We look for the strain along [001] under uniaxial stress that gives Al6Co2Ni3Cu (Cm) a mean nearest-neighbour distance of 2.44 Å, within 0.01 Å. Each run is a PBE calculation in VASP. Runs were possible at a fixed set of settings only. These were -4.5, -3, -1.5 and 0 %.

A first calculation at 0 % gives 2.47 Å. The current value is too high. Here the physics helps, since stretching a crystal usually moves its atoms apart. The next setting is therefore -1.5 %. It gives 2.46 Å. A linear estimate puts the target at roughly -4.5 %. We try -4.5 %, the nearest setting, and get 2.42 Å. A straight line through the last two runs hits the target at about -3.0 %. The nearest available setting is -3 %. It gives 2.44 Å. The target is reached, and the search ends after four runs.

The table below lists every run described above, in the order they were made.

```
strain (%)  mean nearest-neighbour distance (Å)
0                                          2.47
-1.5                                       2.46
-4.5                                       2.42
-3                                         2.44
```